## Finding the strain along [100] under uniaxial stress at which Si4GeSn3 (Cm) reaches a given transverse strain

The transverse strain of Si4GeSn3 (Cm) depends on the strain along [100] under uniaxial stress. We seek the setting that gives -0.516 %, within 0.050 %, using calculations with PET-MAD-S 1.6 in UPET. The search is restricted to the settings at which runs can be performed, namely -2, -1, +1 and +2 %.

The calculation at -1 %, our starting point, gives 0.249 %. We know from physics that a crystal that is stretched in one direction usually shrinks across it. With the present value too high, the appropriate next setting is +1 %, and the calculation there gives -0.262 %. From a linear estimate based on the last two runs, the target should be reached at about +2.0 %. The run at +2 %, the nearest possible setting, gives -0.506 %. The result is within the tolerance, so the target of -0.516 % is met and no further runs are needed.